Calculations with SevenNet-0+D3(BJ) in SevenNet 0.13.0 search 12 crystals of space group Cm that contain oxygen for a maximum zone-centre phonon frequency without LO shift of 534 cm⁻¹, within 20 cm⁻¹, one candidate at a time.

The table below collects the mean nearest-neighbour distance of every candidate, taken from earlier calculations.

| candidate | mean nearest-neighbour distance (Å) |
|---|---|
| Y2SiGeO7 | 1.7895 |
| HfTi2VO8 | 1.8824 |
| Sc2SiGeO7 | 1.7565 |
| ScAl2GaO6 | 1.8894 |
| ZrTa2CdO8 | 1.9835 |
| Sb4TeSe4O | 2.6211 |
| Ge4SN4O | 1.8535 |
| Hf4SN4O | 2.0388 |
| La2SiGeO7 | 1.8176 |
| ZnBe5O6 | 1.6597 |
| TaNbAl2O8 | 1.8739 |
| ZnSnO2 | 2.0853 |

The choice follows a trend from earlier results for crystals of space group Cm that contain oxygen: those with a larger mean nearest-neighbour distance mostly have a lower maximum zone-centre phonon frequency without LO shift.

We begin with Y2SiGeO7 and obtain 996 cm⁻¹. Too high, so we pick a crystal with a larger mean nearest-neighbour distance. The choice is ZnSnO2, at 2.0853 Å, which gives 536 cm⁻¹. The search therefore ends with this crystal, after two runs.